Here we look for the thickness of a hydrogen-capped film with (10-10) faces at which the electron affinity of SiGe (wurtzite) equals 3.70 eV, within 0.01 eV, based on PBEsol calculations in VASP. Runs are available only at the following settings: 6.8, 10.1, 13.5 and 16.9 Å.

The first run, at 13.5 Å, gives 3.67 eV.

Since the result lies below the target and one run says nothing about the trend, a second run is made at 10.1 Å. It yields 3.63 eV.

Wrong direction. Switching to the other side, the run at 16.9 Å gives 3.70 eV.

That is within the tolerance of the target, so the search ends after three runs in total.